Finding the pressure that gives Ca (fcc) a chosen Fermi velocity

The aim is to find the pressure at which the Fermi velocity of Ca (fcc) reaches 3.072 ×10⁵ m/s, within 0.020 ×10⁵ m/s. Calculations with PBEsol in the unnamed code answer this. The calculations are available only at the following settings: 0, 0.5, 1 and 2 GPa.

Starting at 1 GPa, the calculation returns 3.280 ×10⁵ m/s. Since the value is too high and one run gives no direction, the next run is at 0.5 GPa. It yields 3.402 ×10⁵ m/s.

A linear estimate puts the target at roughly 1.85 GPa. The nearest setting, 2 GPa, gives 3.060 ×10⁵ m/s. The target was 3.072 ×10⁵ m/s, and this result lies within the tolerance. The search therefore ends.